Which of 14 crystals of space group Pmc2_1 that contain silicon has a lattice parameter a of 3.9423 Å, within 0.0500 Å? To find out, I calculated the lattice parameter a of the candidates one at a time with PBE in the unnamed code. For all candidates the mean atomic mass was already available, as follows:

\begin{tabular}{lr}
\hline
candidate & mean atomic mass (u) \\
\hline
ZrWSi2 & 82.81 \\
HfTiSi2 & 70.63 \\
NiPdSi2 & 55.32 \\
Ni3PdSi4 & 49.35 \\
TiWSi2 & 71.97 \\
Ni3IrSi4 & 60.08 \\
Si2GeC & 35.20 \\
YNbSi2 & 59.50 \\
NiPtSi2 & 77.49 \\
NbWSi2 & 83.23 \\
Zr2WMoSi4Ge4 & 72.09 \\
TiPdSi2 & 52.61 \\
TiPt2Si & 116.53 \\
ScNbSi2 & 48.51 \\
\hline
\end{tabular}

For crystals of space group Pmc2_1 that contain silicon, earlier results indicate that the lattice parameter a is mostly larger where the mean atomic mass is higher. The choice of candidates followed this.

For Zr2WMoSi4Ge4, the first candidate, the result was 4.7432 Å. As the value was too high, I moved to Si2GeC, whose mean atomic mass of 35.20 u is lower. It gave 3.4550 Å. The last two results, taken on a straight line, point to a mean atomic mass of about 49.15 u. With 49.35 u, Ni3PdSi4 comes nearest of the remaining candidates, and its result was 3.3661 Å. The result for Ni3PdSi4 moved away from the target, against the rule of thumb, so the mean atomic mass is evidently not all that counts. I continued the search nonetheless. As the value was too low, I moved to TiWSi2, whose mean atomic mass of 71.97 u is higher. It gave 3.9585 Å. At 3.9585 Å, TiWSi2 meets the target of 3.9423 Å, and no further runs were needed after four runs.